**Search among crystals that contain oxygen for a specified value of the volume per atom**

A volume per atom of 12.3 Å³, within 0.3 Å³, is sought among 9 crystals that contain oxygen. For this purpose, the candidates are calculated individually with VASP at the PBEsol level.

The mean atomic mass of each candidate is already known and is listed in the following table.

| candidate | mean atomic mass (u) |
|---|---|
| Ba4ZnCu2HgO8 (I4/mmm) | 66.90 |
| Ta2ZnO6 (C2/m) | 58.14 |
| ScTlCu2O4 (P-3m1) | 55.05 |
| Pb3SO2 (P-3m1) | 114.28 |
| MgHg2O3 (Cmc2_1) | 78.91 |
| Ba2ZrPbO6 (I4/m) | 66.91 |
| SrZnO2 (P4/mmm) | 46.25 |
| LaGeNO2 (Pmma) | 51.51 |
| TaPO (C2/m) | 75.97 |

Among crystals that contain oxygen, earlier results indicate that the volume per atom is mostly larger where the mean atomic mass is higher. This trend was used in selecting candidates.

The search is started with MgHg2O3, which gives 15.4 Å³. A crystal with a lower mean atomic mass is required because the result lies above the target. Ta2ZnO6, with a mean atomic mass of 58.14 u, is calculated next and gives 12.2 Å³. This is within the tolerance of the target, 12.3 Å³, and this crystal is therefore identified as the one sought. The search ended after two runs.